### A crystal with the wanted Debye temperature among crystals of three elements

We search 12 crystals of three elements for one with a Debye temperature of 365.1 K, give or take 10.0 K, running PET-OMAD-S in UPET for one candidate at a time.

Earlier calculations give the volume per atom for each candidate, listed in the table below.

| candidate | structure | volume per atom (Å³) |
|---|---|---|
| Be2TeSe | I-42d | 19.36 |
| PtRuW2 | Pmm2 | 14.77 |
| Al2In3P5 | I-4m2 | 23.30 |
| Mo2AsN | P-6m2 | 12.62 |
| AlRh2W | P4/mmm | 13.78 |
| TlCuTe2 | I-42d | 30.77 |
| AlIn3N4 | Pm | 14.12 |
| TiCdAs2 | R3m | 24.06 |
| Zr2VC3 | P-3m1 | 11.27 |
| SrCa3Si8 | C222 | 20.49 |
| Pb3SeS2 | Immm | 26.62 |
| Si2Ge3Sn | Imm2 | 23.36 |

Earlier results for crystals of three elements show that those with a larger volume per atom mostly have a lower Debye temperature. This guides the choice of candidates.

First candidate: AlIn3N4. Its Debye temperature comes out at 435.7 K. We need a lower value and turn to PtRuW2, with a larger volume per atom of 14.77 Å³. It returns 366.0 K. That matches 365.1 K, and the search ends with this crystal after two runs.